### On the pressure required for a specified band gap in InB5N6 (P-62m)

The aim is to determine the pressure at which the band gap of InB5N6 (P-62m) reaches 1.71 eV to within 0.03 eV. The question is addressed through calculations with LDA in GPAW. Structural relaxation had been carried out beforehand with r2SCAN+D3(BJ), and the resulting structures were used without further change. Runs were possible at 0, 2, 4 and 6 GPa only, and the discussion below is confined to these settings.

A first run is made at 0 GPa, yielding 2.17 eV. The value obtained at the extreme setting used first is too high. This leaves only the settings on one side to be examined, beginning with 4 GPa, for which the calculation gives 1.73 eV. As this value is within the tolerance of the target, the search is concluded, having required two runs in total.